For Cu3SbS4 (I-42m), the strain along [100] under uniaxial stress is sought at which its uniaxial stress comes to 1.03 GPa, within 0.10 GPa, by means of PBEsol calculations performed with the unnamed code. Calculations are available only at -2, -1, +1 and +2 %, so the answer can be given only in terms of these settings.

Starting at -1 %, the first run returns -0.49 GPa. The value obtained so far is too low, and since more stretching needs more tensile stress, the next run was placed at +2 %, which gave 1.01 GPa. The result is thus within the tolerance, which concludes the search after two runs.